## Finding the right minimum direct gap among crystals that contain zinc

We looked among 13 crystals that contain zinc for one whose minimum direct gap came to 3.795 eV, within 0.100 eV, calculating one candidate after another with revPBE+D3(BJ) in GPAW. The structures used here had first been relaxed with PBEsol. Before the search, the mean atomic mass was on hand for all candidates:

```
candidate	mean atomic mass (u)
MgZnO2 (P3m1)	30
MgZn2CdO4 (P3m1)	41
ZnSiO3 (Ibam)	28
ZnP4 (P4_12_12)	38
ZnSiO3 (Pnma)	28
ZnHgSnTe3 (Imm2)	128
ZnSiO3 (R-3)	28
Mg2Zn3O5 (Imm2)	32
MgZnO2 (Pmmn)	30
ZnSiO3 (Cm)	28
MgZn2CdS4 (P3m1)	49
MgZn2CdSe4 (P3m1)	73
Zn4SiSnO8 (C2/m)	38
```

Previous calculations on crystals that contain zinc had shown a tendency for the minimum direct gap to be smaller when the mean atomic mass was higher. That tendency guided which candidate came next.

The search began with Mg2Zn3O5, which gave 1.519 eV. That was too low, so the next candidate had a lower mean atomic mass: ZnSiO3 (Ibam), with 28 u. It gave 3.748 eV. With that result, the search had found its crystal after two runs.